**MnPS3 (C2/m): setting volume per atom by strain along [010] under uniaxial stress**

MnPS3 (C2/m): the strain along [010] under uniaxial stress that gives a volume per atom of 20.528 Å³ within 0.010 Å³ is sought. Each run uses r2SCAN+rVV10 in VASP. We can compute at 0, +0.75, +1.5 and +2.25 %, and at no setting in between.

At 0 % the result is 20.349 Å³. Current result: too low. Because stretching a crystal usually gives it more volume, +0.75 % is the setting to try next. The run gives 20.437 Å³.

Drawing a line through the last two results gives about +1.53 %. At +1.5 % the result is 20.525 Å³. The target is met within tolerance after three runs. No further runs.